Calculations with PET-OMat-S+D3(BJ) in UPET 0.3.1 are used, one candidate at a time, to find which of 12 magnesium vacancies reaches a defect formation energy of 3.4 eV, allowing 0.3 eV. For each candidate the outward shift of the neighbours is already known from earlier calculations, and these values are collected in the following table.

```
candidate	crystal structure	defect	mean outward shift of neighbours (Å)
Mg2Cd3Te3Se2	Cm	Mg vacancy (next to 3 Se and 1 Te), cell of 29 atoms	-0.20
MgZnCdO3	P3m1	Mg vacancy (site 1 of 2), cell of 35 atoms	0.29
MgCdSe2	P3m1	Mg vacancy, cell of 35 atoms	-0.21
LiMgAs	half-Heusler	Mg vacancy, cell of 23 atoms	-0.01
Li2MgPb	P6_3/mmc	Mg vacancy, cell of 23 atoms	-0.15
CaMg2I6	–	Mg vacancy, sheet, cell of 26 atoms	-0.10
Mg2HfGeO6	R3	Mg vacancy (site 2 of 2), cell of 39 atoms	0.11
MgZn2CdO4	Pm	Mg vacancy, cell of 31 atoms	0.42
Ca2Mg4Bi3As	P3m1	Mg vacancy (site 1 of 4), cell of 29 atoms	-0.14
Mg3Zn2CdO6	P3m1	Mg vacancy (site 1 of 3), cell of 35 atoms	0.19
Mg2Zn3CdO6	R3	Mg vacancy (site 2 of 2), cell of 23 atoms	0.18
MgZn2Te3	Imm2	Mg vacancy, cell of 29 atoms	-0.30
```

Earlier results for magnesium vacancies show that those with a larger outward shift of the neighbours mostly have a higher defect formation energy, and this guides the choice of candidates. First to be calculated is the Mg vacancy in MgZnCdO3, which comes out at 8.1 eV. To bring the result down, a crystal with a smaller outward shift of the neighbours is needed, and the Mg vacancy in CaMg2I6, with an outward shift of the neighbours of -0.10 Å, gives 4.6 eV. Following a straight line through the last two results, the target should lie at an outward shift of the neighbours of about -0.23 Å. The nearest candidate still available is the Mg vacancy in MgCdSe2, with -0.21 Å, and it gives 4.5 eV. The value is too high, which points to a smaller outward shift of the neighbours. The next choice, the Mg vacancy in MgZn2Te3 at -0.30 Å, yields 3.1 eV. This result lies within the tolerance, and the crystal is the one sought.